Among 12 iridium-doped crystals, one with a substitution energy of 8.44 eV, within 0.30 eV, is to be found. Candidates are calculated one by one with SevenNet-l3i5 in SevenNet.

The table below lists the distance to the site's neighbours for each candidate, taken from earlier calculations.

```
candidate   crystal structure                                                               defect  mean distance to neighbours (Å)
Cu2ZnSnSe4                I-4                                           Ir-doped, cell of 40 atoms                            2.409
CuInS2                  I-42d                                           Ir-doped, cell of 32 atoms                            2.265
Hf4Co7Ge6               Im-3m                                           Ir-doped, cell of 34 atoms                            2.567
TaNO                     C2/m                                           Ir-doped, cell of 36 atoms                            2.019
Co3Ru                P6_3/mmc                                           Ir-doped, cell of 24 atoms                            2.546
Ni3Pt              Cu3Au type                                           Ir-doped, cell of 32 atoms                            2.548
Co                        fcc                                           Ir-doped, cell of 27 atoms                            2.529
Ta2O5                    Cmmm                                           Ir-doped, cell of 28 atoms                            1.974
Al2Ru                  I4/mmm  Ir-doped, −0.5% biaxial strain in the (001) plane, cell of 27 atoms                            2.797
AlRu                CsCl type                                           Ir-doped, cell of 32 atoms                            2.626
Cu3Pt              Cu3Au type                                           Ir-doped, cell of 32 atoms                            2.625
Ru                        fcc                                           Ir-doped, cell of 27 atoms                            2.706
```

Since earlier results for iridium-doped crystals show the substitution energy mostly falling as the distance to the site's neighbours rises, we choose candidates with this in mind. Starting with Ir-doped Co3Ru, we find a substitution energy of −0.14 eV. Since the value is too low, we look for a smaller distance to the site's neighbours. Ir-doped Ta2O5, at 1.974 Å, gives 8.47 eV. This is the crystal we were looking for, so the search ends after two runs.